Using RPBE in VASP 6.6.1, we looked for the pressure at which the density of states near the Fermi level of ZrHf (Cmmm) equals 1.593 states/eV per atom to within 0.004 states/eV per atom. Runs are only possible at the following settings: 0, 1.5, 3 and 4.5 GPa.

Starting from 0 GPa, the result is 1.681 states/eV per atom. Since the extreme setting we began with gave a value that was too high, the search could only proceed in one direction. Running 3 GPa next gave 1.620 states/eV per atom. A linear estimate based on the last two runs suggests about 4.3 GPa, so the next run is at 4.5 GPa, which comes out at 1.593 states/eV per atom. That is close enough to the target of 1.593 states/eV per atom, and no further runs are needed.

Here is the full list of runs from this page, kept in the order we ran them.

| pressure (GPa) | DOS within 0.2 eV of the Fermi level (states/eV per atom) |
|---|---|
| 0 | 1.681 |
| 3 | 1.620 |
| 4.5 | 1.593 |